We search 11 crystals of space group R3m for one with a mean nearest-neighbour distance of 2.0881 Å, allowing 0.0300 Å either way. Each candidate is calculated on its own, with SevenNet-l3i5 in SevenNet. The table below lists the mean atomic mass of each candidate, which we already know.

| candidate | mean atomic mass (u) |
|---|---|
| HgSiSnO | 90.8 |
| SrHfO3 | 62.8 |
| Al2Ga3AsP4 | 46.2 |
| Si9Sn7 | 67.7 |
| TiSi4C5 | 22.0 |
| LiMoN2 | 32.7 |
| Pd5SiPb | 109.6 |
| HfTiCO | 63.6 |
| AlNiCuIr | 85.4 |
| Ga4InSb5 | 100.3 |
| Al3Ga2N5 | 29.0 |

To choose well, we use what earlier results show for crystals of space group R3m, namely that a higher mean atomic mass mostly comes with a larger mean nearest-neighbour distance.

We start with Ga4InSb5. Its mean nearest-neighbour distance comes out as 2.7020 Å. To bring the value down, we go to a crystal with a lower mean atomic mass: Al3Ga2N5, at 29.0 u. This gives 1.9138 Å. The linear estimate from the last two results is a mean atomic mass of about 44.8 u. Among those left, Al2Ga3AsP4 is nearest at 46.2 u, and its result is 2.3847 Å. A straight line through the last two results puts the target at a mean atomic mass of about 35.4 u. Of the crystals left, LiMoN2 comes nearest, with 32.7 u, and it gives 2.0932 Å. We have found our crystal, so the search is finished.